We search 13 crystals that contain lithium for one with an elastic constant C13 of 58 GPa, within 2 GPa. Each candidate is calculated separately with PBEsol in the unnamed plane-wave code.

We already have the mean nearest-neighbour distance of every candidate from earlier calculations. The table shows them.

\begin{tabular}{lrr}
\hline
candidate & structure & mean nearest-neighbour distance (Å) \\
\hline
Li2CuPS4 & I-4 & 2.182 \\
Li5HfAs2N & P4/mmm & 2.231 \\
Li2TiWO6 & P4/m & 1.984 \\
LiMgSb & P4/nmm & 2.808 \\
LiPbBO4 & I-4 & 1.631 \\
Li2ScInO4 & I-4m2 & 2.123 \\
LiAl2AgS4 & I-4 & 2.312 \\
LiBS2 & I-42d & 2.048 \\
BaLiP & P-62m & 2.989 \\
LiInTe2 & R-3m & 2.971 \\
Li4CuAuSb2 & R3m & 2.715 \\
Li2TaNbO6 & R-3 & 1.982 \\
LiGaSnS4 & I-4 & 2.322 \\
\hline
\end{tabular}

Among crystals that contain lithium, mean nearest-neighbour distance and elastic constant C13 mostly move in opposite directions: a larger mean nearest-neighbour distance tends to mean a lower elastic constant C13. This guides our choice. The search begins with Li2TiWO6. The result is 63 GPa. The value is above the target. We move to a larger mean nearest-neighbour distance and try LiBS2 (2.048 Å), which gives 60 GPa. That matches 58 GPa. The search ends after two runs.